**Memo: band gap requirement and candidate selection among crystals of space group P6_3/mmc that contain oxygen**

This memo reports a search among 8 crystals of space group P6_3/mmc that contain oxygen for one with a band gap of 3.85 eV, to within 0.08 eV. Candidates are calculated one after another with r2SCAN using VASP 6.6.1. Before these calculations, all structures were relaxed using PBE.

Listed below is the mean atomic mass of each candidate, known in advance.

| candidate | mean atomic mass (u) |
|---|---|
| GaCuO2 | 41.3 |
| Zn2Ga2O5 | 38.9 |
| HgBiO2 | 110.4 |
| Na2CO3 | 17.7 |
| InCuO2 | 52.6 |
| AlCuO2 | 30.6 |
| TlCuO2 | 75.0 |
| InBiO2 | 88.9 |

Among crystals of space group P6_3/mmc that contain oxygen, a higher mean atomic mass has mostly gone with a smaller band gap in earlier results, and the search uses this as a guide.

1. The first candidate is InCuO2, and its band gap comes out as 0.50 eV.
2. Too low. Moving to a lower mean atomic mass, the next candidate is Na2CO3 (17.7 u), which gives 3.80 eV.

The crystal meets the requirement, so no further candidates are checked. Total: two runs.